This page records a search for the biaxial strain in the (001) plane at which the density of TaVO4 (I4_1md) comes to 7.717 g/cm³, with a tolerance of 0.020 g/cm³. All runs use PBEsol in VASP. We can run calculations at -2, -1, 0, +1 and +2 % and at no other settings.

We start at 0 %, which gives 7.534 g/cm³.

The value so far is too low. Since stretching a crystal usually lowers its density, the next run moves to -2 %, which gives 7.705 g/cm³. That is close enough to the target of 7.717 g/cm³, and the search stops after two runs.